## Search over strain along [0001] under uniaxial stress for a given minimum direct gap of GaAlN2 (P3m1)

This section determines, by HSE06@PBE calculations in GPAW 26.7.0, the strain along [0001] under uniaxial stress that brings the minimum direct gap of GaAlN2 (P3m1) to 3.89 eV with a tolerance of 0.02 eV. Prior to these calculations, all structures had been relaxed using PBEsol. Only the settings -1, 0, +1 and +2 % are available for these runs.

Starting at 0 % yields 4.10 eV. This is above the target, and a single run does not show which way to move, so a second run is made at −1 %. It gives 4.20 eV. A straight line through the last two runs reaches the target at about +2.1 %. The nearest available setting is +2 %, which gives 3.89 eV. That lies within tolerance of the target of 3.89 eV, and the search stops after three runs.